Among 9 crystals of space group Pmmm that contain sulfur, the one sought has a density of 3.49 g/cm³, allowing 0.10 g/cm³. Its density is obtained candidate by candidate with SevenNet-0 in SevenNet 0.13.0. The table lists the candidates with their known mean atomic masses.

\begin{tabular}{lr}
\hline
candidate & mean atomic mass (u) \\
\hline
Sn3Pb3Te5S & 137.32 \\
Ge3Pb3Te5S & 125.80 \\
Pb4SeS3 & 125.49 \\
Sn4TeSeS2 & 93.19 \\
Pb4TeSeS2 & 137.44 \\
Ge4TeSeS2 & 70.15 \\
Ti2NbVS8 & 41.34 \\
Hg4TeSeS2 & 134.13 \\
SrCuSO & 49.81 \\
\hline
\end{tabular}

In earlier results for crystals of space group Pmmm that contain sulfur, crystals whose mean atomic mass is higher mostly had a higher density. The search follows this rule within the family.

For Ge3Pb3Te5S, the first candidate, the calculation gives 6.83 g/cm³.

With the result too high, SrCuSO is chosen for its lower mean atomic mass of 49.81 u. It returns 4.68 g/cm³.

Too high a value calls for a lower mean atomic mass. The candidate Ti2NbVS8, with 41.34 u, is calculated next and gives 3.51 g/cm³.

This is the crystal the search was looking for, found after three runs.